### Which of the crystals that contain phosphorus has the wanted bulk modulus

The task: among 14 crystals that contain phosphorus, find a crystal with a bulk modulus of 107 GPa, within 2 GPa. UPET with PET-OMAD-S+D3(BJ) calculates one candidate after another.

Earlier calculations give the volume per atom of each candidate, as the following table lists.

```
candidate       structure  volume per atom (Å³)
Al4B4SbAsP6          Imm2                  16.3
Ga2AsP              P-4m2                  20.7
Ga5SbAs2P2             Cm                  21.9
AlGa3B4P4N4         P-6m2                  14.0
Al5SbAs2P2          I-4m2                  22.3
AlGa2As2P           I-4m2                  21.2
AlGaIn2As2P2         Fmm2                  23.3
InP           zinc blende                  24.7
AlGa2As2P            P3m1                  21.3
Al4SbAsP2              Cm                  22.3
Zn2PBr                R3m                  22.0
In5SbAs2P2          I-4m2                  27.4
GaAlP2                R3m                  19.8
Al3SbAsP             Imm2                  23.2
```

Earlier results for crystals that contain phosphorus guide the search. In these crystals, the bulk modulus is mostly lower when the volume per atom is larger.

Starting with GaAlP2, we find a bulk modulus of 86 GPa.

Too low, so we pick a crystal with a smaller volume per atom, namely Al4B4SbAsP6 at 16.3 Å³. It yields 106 GPa.

That matches the target of 107 GPa, and the search stops after two runs.